I wanted to find out which of 14 crystals of three elements had a minimum direct gap of 5.615 eV, within 0.200 eV. The candidates were calculated one at a time with PBE0 in the unnamed plane-wave code. Earlier calculations had given the volume per atom for each candidate, as shown in the following table.

| candidate | structure | volume per atom (Å³) |
|---|---|---|
| AlCuSe2 | I-42d | 21.90 |
| Ca2SiO4 | I4/mmm | 10.56 |
| CdGeP2 | I-42d | 22.43 |
| InCuSe2 | I-42d | 24.82 |
| GaCuSe2 | I-42d | 22.12 |
| Sn5PbTe6 | C2/m | 32.56 |
| Ga2In5As7 | R3m | 26.80 |
| ZnGeAs2 | I-42d | 22.71 |
| ZnGeP2 | I-42d | 20.07 |
| Ga3AlAs4 | R3m | 22.88 |
| CaSnO3 | R-3 | 13.34 |
| InSbF6 | R-3 | 17.94 |
| Bi2SeO2 | I4/mmm | 18.39 |
| CaTiO3 | R-3 | 12.05 |

Since earlier results for crystals of three elements mostly paired a larger volume per atom with a smaller minimum direct gap, this was used to decide which candidate to try. The first candidate was AlCuSe2, with a calculated minimum direct gap of 2.954 eV. The value was too low. The next candidate therefore had a smaller volume per atom: CaSnO3, with 13.34 Å³, which gave 5.876 eV. The value was too high. The next candidate therefore had a larger volume per atom: InSbF6, with 17.94 Å³, which gave 5.695 eV. Since this was close enough to 5.615 eV, this crystal was the one looked for and the search ended after three runs.